## Dependence of the electron affinity of TiSn2S6 (single layer) on biaxial strain in its plane

For TiSn2S6 (single layer), the biaxial strain in its plane is sought at which the electron affinity equals 5.95 eV, with a tolerance of 0.01 eV. The values are obtained from calculations with LDA in VASP 6.6.1. The set of permitted settings comprises -1.5, -0.75, 0, +0.75 and +1.5 % and nothing beyond these.

At -0.75 %, the first run produces a value of 5.99 eV. This value is too high, and a single run does not indicate in which direction to proceed. A second run is therefore made at -1.5 %, giving 5.95 eV. The target is thereby reached within the tolerance, and the search closes after two runs.